**Biaxial strain in the (001) plane that gives YSc2In2N5 (Imm2) the wanted strain normal to the plane**

The workflow varies the biaxial strain in the (001) plane for YSc2In2N5 (Imm2). It stops when the calculated strain normal to the plane is within 0.100 % of 0.928 %. All runs use r2SCAN in the unnamed plane-wave code. Only the settings -2, -1, +1 and +2 % are available for runs.

Run one uses -1 %. It yields 0.573 %. The value so far is too low. Since a crystal that is stretched in a plane usually gets thinner across it, the next setting is taken from the side this points to. That setting is -2 %. It gives 1.193 %. The search ends without a match. The settings -2 % and -1 % are adjacent, and their results bracket the target of 0.928 %. Neither is close enough. The nearest result is 1.193 %, from -2 %. Interpolating linearly between them gives about -1.6 %.